At which biaxial strain in the (0001) plane does the in-plane stress of ScFeBi2O6 (R3) equal −2.489 GPa, within 0.500 GPa? PBE calculations in GPAW are used to answer this. Runs are available at -2, -1, +1 and +2 % and at no intermediate or further settings.

The run at +1 % is the first and gives 2.526 GPa. It is known that more stretching needs more tensile stress. With the current value too high, this points to −1 % as the next setting. The run gave −2.605 GPa. The result is within the tolerance, which ends the search. In total, two runs were needed.